### Choosing one of the crystals of space group Cm that contain selenium by its minimum direct gap

Among 13 crystals of space group Cm that contain selenium, I searched for the one whose minimum direct gap is 0.67 eV, with a tolerance of 0.03 eV. I calculated the minimum direct gap for each candidate in turn using rev-vdW-DF2 in Quantum ESPRESSO 7.5.

I started from earlier calculations of the volume per atom, which I collected for all candidates in this table:

```
candidate     volume per atom (Å³)
Ga3AsSeS2                     23.3
MoTeSe                        23.1
Mo4Te2SeS5                    20.2
Mo3TeSe5                      21.5
WSeS                          19.4
ZrHf2Se5S                     24.8
GaIn5Se4S2                    28.0
Tl3AsSeS2                     27.9
Mo4TeSe7                      21.2
ZrHfSe3S                      24.6
Ge4TeSeS2                     23.6
Ge2Sb4Te5Se3                  29.2
Sc6Sn3Te11Se                  30.3
```

For crystals of space group Cm that contain selenium, earlier results suggest that the minimum direct gap is mostly smaller when the volume per atom is larger. I used this rule to pick candidates.

I started with Tl3AsSeS2, which gave 0.90 eV. To bring the result down, I went to Sc6Sn3Te11Se, which has a larger volume per atom (30.3 Å³). Its result was 0.65 eV. I took this crystal as the answer, having made two runs.